In this example we wanted to know at which pressure the Fermi velocity of HfTiN2 (P4/mmm) reached 7.80 ×10⁵ m/s, within 0.01 ×10⁵ m/s. We answered this with WC calculations in FLEUR. The structures used here came from an earlier relaxation with PBEsol. We restricted ourselves to 0, 2.5, 5, 7.5 and 10 GPa, because no calculations could be carried out at any other setting.

The first run, at 10 GPa, gave 7.94 ×10⁵ m/s. We had started at one end of the range, and the result there was already too high. Because no setting lay further out on that side, the search could only continue in the other direction. The next run used 5 GPa and returned 7.80 ×10⁵ m/s. This met the target of 7.80 ×10⁵ m/s within the tolerance, so we stopped.